## Finding the share of Sc replaced by Zr that gives ScN (rock salt) the wanted volume per atom

I want to know at which share of Sc replaced by Zr the volume per atom of ScN (rock salt) comes to 11.88 Å³, within 0.03 Å³. To find out, I run PBE calculations in GPAW. For this question, I am limited to 0, 12.5, 50, 75 and 100 %.

A run at 50 % comes first, and it yields 11.71 Å³. Since the result lies below the target and one run says nothing about the direction, I add a run at 12.5 %, which gives 11.49 Å³. From the last two runs, a straight line suggests about 79 %. I take 75 %, the nearest available setting, which gives 11.88 Å³. This result lies within the tolerance of the target value, so no further run is needed.

For reference, here are all the runs from this section, in the order I carried them out.

```
share replaced (%)  volume per atom (Å³)
50                                 11.71
12.5                               11.49
75                                 11.88
```